Which of 11 crystals that contain vanadium has a density of states near the Fermi level of 0.714 states/eV per atom within 0.010 states/eV per atom is determined by PBE calculations in GPAW, one candidate at a time. From earlier calculations, the candidates have the following volumes per atom.

| candidate | structure | volume per atom (Å³) |
|---|---|---|
| VSiC2 | P6_3mc | 11.13 |
| VN | wurtzite | 10.81 |
| NbV3SiC3 | Immm | 11.16 |
| TiVWGe6 | P2 | 15.42 |
| Ta2NbVSi4 | Pmmm | 15.24 |
| VWGe2 | Pmm2 | 15.27 |
| VGeO4 | Cmmm | 9.99 |
| Ta2VN3 | P-62m | 11.01 |
| ZrVW | Imma | 17.60 |
| Hf2TaVC2 | Cm | 14.49 |
| NbVSi | P3m1 | 16.09 |

Among crystals that contain vanadium, a larger volume per atom has mostly gone with a higher density of states near the Fermi level in earlier results. The search uses this as a guide.

The density of states near the Fermi level of ZrVW, the first candidate, comes out as 1.205 states/eV per atom. The value is above the target. A candidate with a smaller volume per atom, NbV3SiC3 at 11.16 Å³, gives 0.709 states/eV per atom. This is within tolerance of the target, 0.714 states/eV per atom, so this crystal is the one sought. The search took two runs.